We have 10 films that contain aluminium. We want one whose electron affinity is 4.8 eV, give or take 0.1 eV. The electron affinity comes from LDA calculations in Quantum ESPRESSO, one crystal after another. These calculations start from structures relaxed with PBE. From earlier calculations, the band gap of each candidate is known:

| candidate | crystal structure | film | band gap (eV) |
|---|---|---|---|
| Al2O3(0001) | R-3c | 4.4 Å | 3.34 |
| ScAl2InO6(010) | P2_1/c | 10.3 Å | 1.64 |
| Al2BN3(100) | Cmc2_1 | 8.9 Å | 2.76 |
| InAlSb2(11-20) | R3m | 11.4 Å | 0.60 |
| AlInSbAs(11-20) | R3m | 8.8 Å | 0.82 |
| Al4SbAsP2(11-20) | R3m | 10.1 Å | 0.44 |
| Al3PN2(110) | Cmc2_1 | 10.1 Å | 2.09 |
| AlGaInAs3(11-20) | P3m1 | 10.4 Å | 0.84 |
| MgAl2N2(11-20) | R-3m | 9.1 Å | 0.82 |
| TaAlO4(110) | C2/m | 7.2 Å | 3.92 |

For films that contain aluminium, a larger band gap mostly means a smaller electron affinity. We use this to choose the next candidate. First candidate: AlGaInAs3(11-20). Result: 4.4 eV. Since the result is too low, we choose a crystal with a smaller band gap. This is Al4SbAsP2(11-20), at 0.44 eV. Its result is 4.8 eV. This crystal meets the target of 4.8 eV. The search ends after two runs.